Which of 10 crystals that contain sodium has a c-axis lattice thermal conductivity at 300 K of 1.4 W/(m K), within 0.2 W/(m K)? We calculated the c-axis lattice thermal conductivity at 300 K with r2SCAN in VASP 6.6.1, one candidate at a time. The table lists the mean atomic mass of each candidate, which was already known.

| candidate | mean atomic mass (u) |
|---|---|
| Na2BrCl (P4/nmm) | 40 |
| NaLi2LaSb2 (P-3m1) | 70 |
| Na6SeS2 (I4/mmm) | 31 |
| NaBeSb (P6_3/mmc) | 51 |
| NaLi2LaP2 (P-3m1) | 40 |
| Na2O (rutile) | 21 |
| Na2CO3 (P6_3/mcm) | 18 |
| NaBeAs (P6_3/mmc) | 36 |
| NaBeP (P6_3/mmc) | 21 |
| NaLi2LaBi2 (P-3m1) | 99 |

For crystals that contain sodium, earlier results show that the c-axis lattice thermal conductivity at 300 K is mostly lower where the mean atomic mass is higher. The search made use of this.

1. The first calculation, for Na6SeS2, gives 2.9 W/(m K).
2. The value is too high. The next candidate, NaBeSb, has a higher mean atomic mass of 51 u and gives 1.5 W/(m K).

The result lies within the tolerance. This crystal is the one sought for a target of 1.4 W/(m K), found after two runs.